**Tuning the lattice parameter c of GaIn5As6 (P-4m2) through the pressure**

Aim: find the pressure at which GaIn5As6 (P-4m2) has a lattice parameter c of 17.9875 Å, within 0.0070 Å, using PBEsol in VASP. Settings are limited to 0, 0.5, 1 and 1.5 GPa.

At 0 GPa, the first run gives 18.0884 Å.

Pressure usually shortens the lattice parameters. With the current value too high, the next setting is 1 GPa, which yields 17.9895 Å.

With this result inside the tolerance, the search is complete.